For C (single layer), the biaxial strain in its plane is varied until the maximum zone-centre phonon frequency without LO shift reaches 1444.0 cm⁻¹ within 8.0 cm⁻¹. All runs use SevenNet-0 in SevenNet 0.13.0. Calculations can be performed at -1.2, 0, +1.2 and +2.4 % only.

The first run, at 0 %, gives 1382.7 cm⁻¹. The result lies below the target. To find the direction, a second run at +1.2 % is needed, and it gives 1329.5 cm⁻¹. From the last two runs, a linear estimate places the target at about −1.4 %. At −1.2 %, the nearest setting available, the result is 1444.0 cm⁻¹. That lies within the tolerance, which ends the search.